Share of Pb replaced by Ag as a control parameter for the mean nearest-neighbour distance of Pb (fcc)

At which share of Pb replaced by Ag does the mean nearest-neighbour distance of Pb (fcc) reach 3.0176 Å, within 0.0300 Å? This section answers the question with PBEsol calculations in VASP. Calculations are available only at 0, 25, 50, 75 and 100 %.

The first run, at 100 %, gives 2.8667 Å.

A value that is too low at the extreme setting of the range leaves only one direction open. The search continued with 50 % and obtained 3.1041 Å.

A straight line through the previous two results crosses the target at about 68 %. Taking the nearest available setting, 75 %, yields 3.0061 Å.

With this result inside the tolerance, the search is complete.